Here the goal is a maximum zone-centre phonon frequency without LO shift of 291 cm⁻¹, to within 10 cm⁻¹, among 10 crystals of three elements. I did the calculations one by one with r2SCAN in VASP.

Earlier calculations give the mean nearest-neighbour distance of each candidate, listed in the table below.

| candidate | structure | mean nearest-neighbour distance (Å) |
|---|---|---|
| Cd3TeS2 | P3m1 | 2.5907 |
| LuInN2 | I4_1/amd | 2.3199 |
| InBP2 | R3m | 2.1275 |
| ZrHfSi2 | P4/mmm | 2.6850 |
| CuPd2Sn | Heusler | 2.7173 |
| Hg2TeS | P4/mmm | 2.9154 |
| Ca3BiCl3 | Pm-3m | 3.0020 |
| CdPbS2 | P4/mmm | 2.8623 |
| AlGaBi2 | P-4m2 | 2.7536 |
| CsRbO | half-Heusler | 3.0242 |

Among crystals of three elements, a larger mean nearest-neighbour distance has mostly gone with a lower maximum zone-centre phonon frequency without LO shift in earlier results. I relied on that when picking candidates. I started with InBP2, which gives 731 cm⁻¹. This is too high, so a crystal with a larger mean nearest-neighbour distance is next: AlGaBi2, with 2.7536 Å. It gives 292 cm⁻¹. That matches 291 cm⁻¹, so this is the crystal I was after, found in two runs.